For VMnB2O6 (R-3) we seek the biaxial strain in the (0001) plane that brings its density to 3.88 g/cm³, allowing a tolerance of 0.01 g/cm³. The calculations are run with SevenNet-l3i5 in SevenNet 0.13.0. The settings at which a run can be made are -1.6, -0.8, 0, +0.8 and +1.6 %, and none besides.

At 0 % the calculation gives 3.82 g/cm³. As the current value is too low and stretching a crystal usually lowers its density, the search moves to -1.6 %. This gives 3.89 g/cm³. This lies within the tolerance, so we are finished after two runs. If we interpolate between the calculated points, exactly 3.88 g/cm³ corresponds to about -1.371 %.